Screening tungsten-doped crystals that contain carbon for a given substitution energy

This section looks for a crystal among 14 tungsten-doped crystals that contain carbon whose substitution energy is 1.483 eV, give or take 0.070 eV. Candidates are calculated one by one with MACE-MPA-0 in MACE 0.3.16.

For reference, the following table lists the distance to the site's neighbours of each candidate, taken from earlier calculations.

| candidate | crystal structure | defect | mean distance to neighbours (Å) |
|---|---|---|---|
| HfTi3C3N | R3m | W-doped, cell of 32 atoms | 2.181 |
| TaVC2 | R-3m | W-doped, cell of 28 atoms | 2.186 |
| HfTaNbC3 | I4mm | W-doped, cell of 30 atoms | 2.238 |
| Zr4MoC5 | R-3m | W-doped, cell of 30 atoms | 2.257 |
| TiCrC2 | R-3m | W-doped, cell of 28 atoms | 2.103 |
| Ti2NbAlC2 | P3m1 | W-doped, cell of 48 atoms | 2.213 |
| HfTiC2 | P4/mmm | W-doped, cell of 32 atoms | 2.238 |
| TaNbC2 | P-6m2 | W-doped, cell of 32 atoms | 2.121 |
| Ta2GaC | P6_3/mmc | W-doped, cell of 32 atoms | 2.163 |
| Ti5CN4 | I4/m | W-doped, cell of 30 atoms | 2.145 |
| ZrNbC2 | R-3m | W-doped, cell of 28 atoms | 2.227 |
| Ta4NbC5 | C2/m | W-doped, cell of 30 atoms | 2.233 |
| Hf3C2N | I4/mmm | W-doped, cell of 30 atoms | 2.265 |
| TaNb3C3 | R3m | W-doped, cell of 28 atoms | 2.120 |

Looking at earlier results for tungsten-doped crystals that contain carbon, a larger distance to the site's neighbours usually comes with a higher substitution energy. The search makes use of this.

Starting with W-doped Zr4MoC5, the calculation gives 1.926 eV. Too high, so a smaller distance to the site's neighbours is called for. The next choice is W-doped Ta4NbC5, at 2.233 Å, and it yields 1.499 eV. That settles it: this is the crystal the search set out to find.